Among 12 crystals of three elements, we look for one with a density of 13.317 g/cm³, within 0.200 g/cm³. We calculate candidates one by one with PBEsol in VASP. The table lists the mean atomic mass of each candidate, which we already know.

```
candidate             mean atomic mass (u)
ZnWSe4 (P-42_1m)                        94
Sn3SeS2 (Immm)                          83
NiCu8Sb3 (I-4m2)                        78
InAuPd2 (P4_2/mmc)                     131
Sc2Si2O7 (Fd-3m)                        23
Mn2FeTe3 (R-3c)                         91
K2ICl (P4/mmm)                          60
Ga3AlN4 (P-43m)                         37
Ge3SnSe4 (Pm-3m)                        82
SrZn2Cu3 (P6/mmm)                       68
SrHfO3 (R-3)                            63
ZrSeO (half-Heusler)                    62
```

Among crystals of three elements, a higher mean atomic mass mostly goes with a higher density, according to earlier results. This guides our next pick.

We begin the search with ZrSeO and obtain 5.937 g/cm³.

Since the value lies below the target, we move to a higher mean atomic mass and take InAuPd2, at 131 u. It yields 13.307 g/cm³.

With this crystal the search is complete after two runs, since it is the one we are looking for.